This section describes a search for the biaxial strain in the (001) plane at which the calculated volume per atom of FeCoSiGe (P2_1) equals 12.019 Å³ within 0.010 Å³. All runs used PBE as implemented in VASP 6.6.1. Runs are available at 0, +0.5, +1 and +1.5 % and at no other settings.

The first run, at 0 %, gives 11.805 Å³. The value obtained so far is too low. Since stretching a crystal usually gives it more volume, the next run was made at +0.5 %, which gives 11.874 Å³. A straight line through the last two runs reaches the target at about +1.55 %. The nearest available setting is +1.5 %, which gives 12.017 Å³. With the target of 12.019 Å³ now matched within the tolerance, the search ends after three runs.